This page tracks a search through 11 crystals that contain magnesium for a band gap of 4.6 eV within 0.1 eV, with each candidate calculated separately in VASP at the PW91 level.

From previous calculations we already know the mean nearest-neighbour distance of each candidate. These values are listed here.

| candidate | mean nearest-neighbour distance (Å) |
|---|---|
| LiMgPt4 (P-6) | 2.76 |
| LiMg2Ag (Heusler) | 2.89 |
| MgZnSnO4 (Imma) | 2.03 |
| MgSe (rock salt) | 2.75 |
| Mg2SeS (P-4m2) | 2.51 |
| MgCdTeS (P3m1) | 2.58 |
| Mg2ScNbO6 (P4/mmm) | 2.09 |
| Mg2SnO4 (spinel) | 2.02 |
| Mg2Si (antifluorite) | 2.75 |
| MgSiO3 (C2/c) | 1.71 |
| MgCdSe2 (R-3m) | 2.80 |

For crystals that contain magnesium, earlier results suggest that the mean nearest-neighbour distance and the band gap mostly move in opposite directions, so those with a larger mean nearest-neighbour distance tend to have a smaller band gap. This guides the choice.

For MgZnSnO4, the first candidate, the calculation yields 0.9 eV. Below target. The next choice is MgSiO3, with a smaller mean nearest-neighbour distance of 1.71 Å. Its result is 4.6 eV. With 4.6 eV, MgSiO3 meets the target of 4.6 eV, and the search ends after two runs.